This search asks at which biaxial strain in the (001) plane the density of CaCdSn2 (P4/mmm) reaches 6.00 g/cm³, within 0.01 g/cm³. PBE calculations in VASP 6.6.1 answer it. A run is possible at -1.2, 0, +1.2 and +2.4 %, and at no setting in between or beyond.

We start at 0 % and obtain 6.17 g/cm³.

So far the result is too high. Because stretching a crystal usually lowers its density, the next run uses +2.4 % and obtains 6.00 g/cm³.

That matches the target of 6.00 g/cm³ within the tolerance, and the search ends after two runs.